Which biaxial strain in the (001) plane gives SiGe2Sn (C2/m) a density of 4.718 g/cm³, within 0.010 g/cm³? We find out by calculation with GFN1-xTB in tblite 0.8.0. Only the settings -2, -1, 0, +1 and +2 % are open to us.

We begin at 0 %. The result is 4.765 g/cm³. So far the value is too high. We know that stretching a crystal usually lowers its density. The search therefore moves to +1 %. The result is 4.718 g/cm³. That result is close enough to the target of 4.718 g/cm³. The search stops here.